Setting the band gap of ZrSi3GeSnN8 (R3m) by varying the strain along [0001] under uniaxial stress

We search for the strain along [0001] under uniaxial stress at which the band gap of ZrSi3GeSnN8 (R3m) equals 1.182 eV within 0.020 eV, using r2SCAN in GPAW 26.7.0. Runs can only be done at -1.2, 0, +1.2 and +2.4 %. Nothing in between is available.

Starting at -1.2 %, the calculation returns 1.508 eV. With the first run at an extreme setting giving too high a value, there was only one way to go, and +1.2 % was run next, giving 1.287 eV. A straight line through the last two runs reaches the target at about +2.3 %. The nearest available setting is +2.4 %, which gives 1.179 eV. This lies within the tolerance, and the search ends.